Which of 11 crystals of three elements has a band gap of 2.7 eV, within 0.1 eV, is examined here with PBEsol0 in VASP 6.6.1, the band gap being calculated for one candidate at a time. The calculations were carried out on structures that had already been relaxed with r2SCAN. The following table gives the mean atomic mass of every candidate, which is known in advance.

```
candidate	structure	mean atomic mass (u)
GaIn4As5	Imm2	90.36
Nb2MoO8	Cmm2	37.25
TlBiSe2	R-3m	142.83
AlCuSe2	R3m	62.12
TaFeSb	half-Heusler	119.52
MgSiO3	P2_1/c	20.08
B2AsP	Cm	31.88
AlIn4N5	R3m	55.63
Cu3AsS4	Pmn2_1	49.23
V2MoO8	Cmm2	29.62
Ta2MoO8	Cmm2	53.26
```

The choice of candidates was guided by earlier results for crystals of three elements, according to which those with a higher mean atomic mass mostly show a smaller band gap. The first crystal examined is B2AsP, and its band gap is 2.3 eV. The value is too low, and MgSiO3, having a lower mean atomic mass of 20.08 u, is therefore examined. It gives 7.4 eV. A straight-line estimate through the latest two results gives a mean atomic mass of about 30.95 u. Of the candidates not yet calculated, V2MoO8 lies nearest, at 29.62 u, and yields 2.7 eV. This crystal is therefore the one that was sought, and the search was concluded after three runs.